Which of 9 crystals that contain lithium has an effective hole mass of 0.26 mₑ, within 0.04 mₑ? Effective hole mass is calculated one candidate at a time with r2SCAN in GPAW 26.7.0. Earlier calculations give the minimum direct gap of each candidate:

```
candidate    structure  minimum direct gap (eV)
Li2Se            Pn-3m                      3.2
Li2S3           Cmc2_1                      2.3
LiGaTe2          I-42d                      2.2
LiTlCl3          Fm-3m                      1.7
Li2ScAsS4         C2/m                      2.1
LiGa3As2Se2      P-4m2                      1.2
Li2ScBiS4         C2/m                      2.1
NaLi2Bi        Heusler                      1.1
Li2AsPS6            Cm                      2.1
```

Among crystals that contain lithium, a larger minimum direct gap has mostly gone with a larger effective hole mass in earlier results. The choice follows this.

First candidate: LiGaTe2, effective hole mass 0.36 mₑ. The result is too high, so Li2ScAsS4 follows, its minimum direct gap smaller at 2.1 eV. Result 0.72 mₑ. Li2ScAsS4 moved away from the target, against the rule of thumb, so minimum direct gap is not all that counts. The search continues. To bring the result down, LiTlCl3 was tried, having a smaller minimum direct gap of 1.7 eV. It gives 0.59 mₑ. This is too high, so a crystal with a smaller minimum direct gap is taken next: LiGa3As2Se2, whose minimum direct gap is 1.2 eV. It gives 0.29 mₑ. This is the crystal sought, found after four runs.